The aim is a band gap of 2.017 eV for CdSe (zinc blende), within 0.030 eV, by changing the thickness of a film with (110) faces. Each setting was calculated with HSE06@PBE, using GPAW 26.7.0. Before these calculations, the structures were relaxed with PBEsol, which is a different method from the one used for the values here. Since the calculations can only be done at 4.3, 6.5, 8.6 and 10.8 Å, the question really comes down to which of these settings gets closest.

I started at 8.6 Å, which gives 2.174 eV. That lies above the target, and from one run there is no way to know the right direction. So I checked 6.5 Å, and it gives 2.293 eV. Moving this way made things worse. Going back to the other side, at 10.8 Å, gives 2.031 eV. This result is within the tolerance, which ends the search.